The effective hole mass of CsAu (CsCl type) should reach 0.06 mₑ, within 0.01 mₑ. The pressure needed for this is found from WC calculations in FLEUR. Before these calculations, the structures had been relaxed with PBEsol. Calculations are available only at the following settings: 0, 2, 4 and 8 GPa.

Starting at 0 GPa, the value comes out as 0.15 mₑ.

A value that is too high at an extreme setting leaves one direction open. The search moves to 2 GPa, which gives 0.10 mₑ.

By a linear estimate, the target lies at about 3.6 GPa. The next run uses the nearest available setting, 4 GPa, and gives 0.07 mₑ.

The result meets the target of 0.06 mₑ within the tolerance, so no further run is needed. The search took three runs.